Matching a target minimum direct gap within crystals of three elements

One at a time, candidates from 11 crystals of three elements are calculated with HSE06 in VASP, until one shows a minimum direct gap of 3.32 eV within 0.10 eV. The calculations start from structures that had already been relaxed with r2SCAN. The table below gives the mean atomic mass of every candidate, which is known in advance.

| candidate | structure | mean atomic mass (u) |
|---|---|---|
| MgTa2O6 | Cmmm | 53.58 |
| TiPtSn | half-Heusler | 120.55 |
| BaPdS3 | P6_3/mmc | 67.99 |
| TaFeSb | half-Heusler | 119.52 |
| SiCN2 | Pmn2_1 | 17.03 |
| Zn3TeS2 | P3m1 | 64.64 |
| AlBiO3 | P-3m1 | 56.79 |
| Zr3TiO8 | Amm2 | 37.46 |
| ZrTiO4 | C2/m | 33.85 |
| Be5CdTe6 | P31m | 76.92 |
| SrCaSb | I4/mmm | 83.15 |

For crystals of three elements, earlier results suggest that the minimum direct gap is mostly smaller where the mean atomic mass is higher. The choice of candidates follows this trend.

For the first candidate, ZrTiO4, the result is 4.49 eV. Too high, so BaPdS3 is tried next, with a higher mean atomic mass of 67.99 u. Its result is 1.16 eV. A linear estimate places the target at a mean atomic mass of about 45.85 u. The nearest candidate still available is MgTa2O6, with 53.58 u, and its result is 4.04 eV. By a linear estimate from the last two results, the target lies near a mean atomic mass of 57.18 u. The closest remaining candidate is AlBiO3 (56.79 u), which gives 2.66 eV. The search ended without a match. Judging by the results so far and the rule that guided the search, the wanted crystal should have a mean atomic mass between 53.58 u and 56.79 u, but none of the untried candidates falls in that range. The closest result was that of AlBiO3, at 2.66 eV.